The question addressed here is which of 9 crystals that contain phosphorus has a band gap of 5.31 eV, within 0.07 eV. The band gap is calculated for one candidate at a time with r2SCAN in the unnamed code.

For each candidate the mean nearest-neighbour distance is known from prior calculations, as set out below.

| candidate | structure | mean nearest-neighbour distance (Å) |
|---|---|---|
| AlGa2In3As3P3 | P31m | 2.478 |
| Sc2P3H3O9 | P6_3/m | 1.538 |
| Al6PN5 | P3m1 | 1.927 |
| GaAlP2 | Pmc2_1 | 2.363 |
| Ga3InAs2P2 | Pm | 2.404 |
| GaInSbP | P3m1 | 2.565 |
| GeP2H5CI3 | Amm2 | 1.784 |
| Ca3Ag2AuSb2P | Pm | 2.827 |
| Al3InAsP3 | Cm | 2.402 |

Earlier results for crystals that contain phosphorus show that those with a larger mean nearest-neighbour distance mostly have a smaller band gap, and this tendency guides the choice of candidates.

1. The search begins with GaAlP2, for which the calculation gives 1.72 eV.
2. This result is too low, so a crystal with a smaller mean nearest-neighbour distance is taken next: Sc2P3H3O9, whose mean nearest-neighbour distance is 1.538 Å. It gives 5.33 eV.

The value lies within the tolerance of the target, and the crystal sought has been identified after two runs.